The goal is a minimum optical phonon frequency of 288 cm⁻¹ for CeO2 (fluorite), within 1 cm⁻¹, by adjusting the biaxial strain in the (001) plane. The runs below were done with PBEsol in GPAW 26.7.0. Of all the settings one might want, only -2.4, -1.6, -0.8 and 0 % can actually be computed.

The first calculation is at −2.4 % and yields 303 cm⁻¹.

At an end of the range, the first value was too high. There is nothing further out to try, so the search steps inward to −0.8 %, where the value is 288 cm⁻¹.

That is within tolerance of the target, so the search stops here.